Target band gap: 2.2 eV, within 0.1 eV. Candidates: 11 crystals that contain silicon. Calculated one by one, PBEsol, ABINIT. Geometry came from an earlier relaxation with PBE, not with the method used here.

Mean atomic mass is already known for every candidate. Listed below.

```
candidate	mean atomic mass (u)
SiC (wurtzite)	20.05
SiGe (zinc blende)	50.36
HfSiSnO6 (P2)	46.81
HfSi3O8 (P2/m)	32.56
Ti3TaSi3Ge (Pm)	60.18
YbSi (Cmcm)	100.57
SiGe (Cm)	50.36
SiGe (NiAs type)	50.36
ZrTiSi4 (Amm2)	41.91
Si2N2O (Cmc2_1)	20.04
SiGe4Pb3 (P3m1)	117.53
```

Earlier results on crystals that contain silicon: as the mean atomic mass rises, the band gap mostly falls. A higher mean atomic mass usually means a smaller band gap. This guides which candidate to try.

ZrTiSi4 first. Result: 0.0 eV. Too low a result points to a lower mean atomic mass, and Si2N2O, at 20.04 u, is calculated next, yielding 4.8 eV. Linear estimate for mean atomic mass: 31.89 u. HfSi3O8 is closest among those left, with 32.56 u. Value 1.8 eV. From the last two results, a straight line points to a mean atomic mass of about 30.89 u. Ran SiC (20.05 u): 2.2 eV. This is the crystal we were looking for. The search ends.